## Which of the crystals of space group Immm has the density I want?

Which of 14 crystals of space group Immm has a density of 7.610 g/cm³, within 0.300 g/cm³? I calculated the density with PBE in VASP 6.6.1, one candidate at a time.

Each candidate's mean atomic mass was available before the search:

```
candidate	mean atomic mass (u)
CsLi2I3	88
Na4AgCl5	38
AlMo3	79
Sc3S2N	35
Sc6GaN7	31
Ag2Pd	107
Zr2MoN3	53
Ca2Zn3O5	36
Rb2NiTe2	97
Mg6SiSn2	46
TaV2C3	53
PtRu2	132
Y3Ga9Pt2	92
ZrCr2N3	40
```

Among crystals of space group Immm, earlier results suggest that a higher mean atomic mass mostly goes with a higher density. That gave me a way to choose.

First up is Na4AgCl5, with a density of 2.752 g/cm³. Since the value is too low, I chose AlMo3, with a mean atomic mass of 79 u, which is higher. The result is 8.403 g/cm³. The value is too high, so the next candidate has a lower mean atomic mass: Zr2MoN3, at 53 u, giving 7.725 g/cm³. This crystal fits the target of 7.610 g/cm³, and I stopped there after three runs.